Screening crystals that contain gallium by minimum direct gap

Among 15 crystals that contain gallium, we look for one with a minimum direct gap of 3.5 eV, within 0.1 eV. The minimum direct gap is calculated for one candidate at a time with r2SCAN in GPAW. The crystal structures used here had been relaxed beforehand with a different method, PBEsol. The mean atomic mass of every candidate is already known and is listed in the table below.

```
candidate    structure  mean atomic mass (u)
AlGa2InO6           R3                    38
Al2GaSb3            Cc                    81
AlGaInP3          Imm2                    51
Al2GaAs2P           Cm                    51
GaAlN2            R-3m                    31
AlGa4InN6           Cm                    42
Ga2CS              R3m                    46
AlGa3SbAs2P         Pm                    67
GaCd2AgTe4       I-42m                   114
Ga5InAs6            Cm                    76
AlGa5Sb6            Pm                    92
YSc3GaN5            Cm                    36
Ca2GaAgTe4       I-42m                    96
GaBP2            P-4m2                    36
ZnGa2S4            I-4                    48
```

Previous results for crystals that contain gallium point to a pattern. Those with a higher mean atomic mass tend to have a smaller minimum direct gap, and this pattern steers the search.

The calculation for Ga5InAs6, the first candidate, gives 0.7 eV. The result is below the target. Turning to a crystal with a lower mean atomic mass, we pick GaAlN2 (31 u) and get 3.5 eV. This is close enough to the target of 3.5 eV, so this crystal is the one the search was looking for, found after two runs.